Calculations with rVV10 in the unnamed code are used to search 8 crystals of space group P3m1 for one whose shear modulus comes to 7 GPa, allowing a deviation of 1 GPa, with one candidate calculated at a time. The mean nearest-neighbour distance of each candidate, known from earlier calculations, is listed in the following table.

```
candidate,mean nearest-neighbour distance (Å)
ScGeSnSbSe5,2.8182
ZrSnSeS3,2.6277
SnBiBr,3.1824
GeSnSeS3,2.5806
Mo2Te3Se,2.7045
TaW3Se2S6,2.4776
CdI2,3.0428
Hf2TeSe2S,2.6946
```

Among crystals of space group P3m1, a larger mean nearest-neighbour distance has mostly gone together with a lower shear modulus in earlier results, which provides a guide for the search.

The first crystal calculated is Mo2Te3Se, which gives 27 GPa.

The result lies above the target, so the next candidate should have a larger mean nearest-neighbour distance. This is SnBiBr, whose mean nearest-neighbour distance is 3.1824 Å, and it yields 4 GPa.

A linear estimate based on the last two results suggests a mean nearest-neighbour distance of about 3.1201 Å. Of the remaining crystals, CdI2 (3.0428 Å) lies nearest to this, and its result is 9 GPa.

After three runs, the search ends without a match. Taken together with the rule that guided the selection, the results so far place the wanted crystal at a mean nearest-neighbour distance between 3.0428 Å and 3.1824 Å, yet none of the candidates still untried falls within that interval. The closest result obtained was that of CdI2, at 9 GPa.